The aim of this search is to identify, among 13 crystals that contain lead, one whose maximum zone-centre phonon frequency without LO shift equals 554 cm⁻¹ to within 10 cm⁻¹. Each candidate was calculated individually with VASP 6.6.1 at the rev-vdW-DF2 level. The following table lists, for each candidate, the mean nearest-neighbour distance established in earlier calculations.

```
candidate,structure,mean nearest-neighbour distance (Å)
MgPbS2,R3m,2.5486
SnPb3O6,R3,2.1616
CdPbSeS,R3m,2.8360
Ag2PbAsI,P3m1,2.7548
Pb2SO,P-4m2,2.6509
PbCl2,P6_3mc,2.9223
MgPbO2,P4mm,2.1048
In2Pb2Se5,P-3m1,2.8830
SiPbSbP,R3m,2.4506
SiPbSe3,R3m,2.6341
SnPbBr6,P312,2.7069
SnPbCl4,R-3m,2.9004
HgPbS2,R3m,2.6452
```

Previous results for crystals that contain lead show a general tendency for the maximum zone-centre phonon frequency without LO shift to be lower when the mean nearest-neighbour distance is larger, and candidates were chosen with this in mind. The first calculation, for SnPbBr6, yields a maximum zone-centre phonon frequency without LO shift of 194 cm⁻¹. The value lies below the target. The next candidate, MgPbO2, has a smaller mean nearest-neighbour distance of 2.1048 Å and yields 554 cm⁻¹. This crystal meets the requirement, and no further candidates were examined.